# Tuning the mean nearest-neighbour distance of Sc2ZnO4 (spinel): a search over biaxial strain in the (001) plane

The mean nearest-neighbour distance of Sc2ZnO4 (spinel) is calculated at several values of biaxial strain in the (001) plane with rigid-ion Morse in LAMMPS 22 Jul 2025, until it reaches 2.055 Å to within 0.002 Å. Calculations are available only at -2, -1, 0, +1 and +2 %.

The search begins at 0 %, which gives 2.049 Å. At this stage the result is too low. It is known that stretching a crystal usually moves its atoms apart, so the search moved to +2 %, which gave 2.062 Å.

A linear estimate from the last two runs puts the target at roughly +0.9 %. The closest setting available is +1 %, and it gives 2.055 Å. This lies within the tolerance, so the search ends here.